This section describes a search for the strain along [0001] under uniaxial stress at which the calculated effective hole mass of InAlSb2 (R3m) equals 0.277 mₑ within 0.009 mₑ. All runs used r2SCAN as implemented in VASP. The structures employed here were taken from earlier relaxations performed with PBE. Runs are available at -3, -2, -1 and 0 % and at no other settings.

A calculation at 0 % gives a value of 0.103 mₑ. An undershoot at the very first run, which used the outermost setting, leaves a single direction open. Moving one step in that direction, to −2 %, gives 0.109 mₑ. The change is in the correct direction but too small. A run at −3 %, further along, gives 0.279 mₑ. This meets the target within the tolerance, and the search is therefore complete. An interpolation of the results places the exact target of 0.277 mₑ at about −2.99 %.